Among 15 crystals that contain germanium, the aim is one with a density of 3.222 g/cm³, within 0.300 g/cm³. Candidates are calculated one after another with r2SCAN in the unnamed code.

For every candidate, the mean atomic mass is known in advance:

\begin{tabular}{lr}
\hline
candidate & mean atomic mass (u) \\
\hline
CoIrSiGe (P2\_1) & 88.0 \\
SrCuAuGe2 (I-4m2) & 98.7 \\
Ru4SiGe (Pmn2\_1) & 84.2 \\
Si7Ge (R3m) & 33.7 \\
Si2Ge4SnPb (Pm) & 84.1 \\
GeSn4Te5 (I4) & 118.5 \\
TiNbGe (P-62m) & 71.1 \\
ZrTiSi2Ge2 (C2) & 56.8 \\
CaGe (Cmcm) & 56.4 \\
TiGeO4 (Pmmm) & 30.7 \\
VSiGe (P4/nmm) & 50.6 \\
Cd2Ge2As3P (C2) & 78.2 \\
CaZnGeSe3 (P-6) & 69.2 \\
LiGe (Immm) & 39.8 \\
TiMnRhGe (F-43m) & 69.6 \\
\hline
\end{tabular}

The choice of candidates rests on earlier results for crystals that contain germanium: those with a higher mean atomic mass mostly have a higher density. I started with TiNbGe. Its density comes out as 7.181 g/cm³. Above the target. Si7Ge has a lower mean atomic mass, 33.7 u, and gives 2.733 g/cm³. The linear estimate from the last two results is a mean atomic mass of about 37.8 u. The closest remaining candidate is LiGe, at 39.8 u, giving 3.332 g/cm³. So this crystal is the one that was wanted, and no further candidates need to be checked.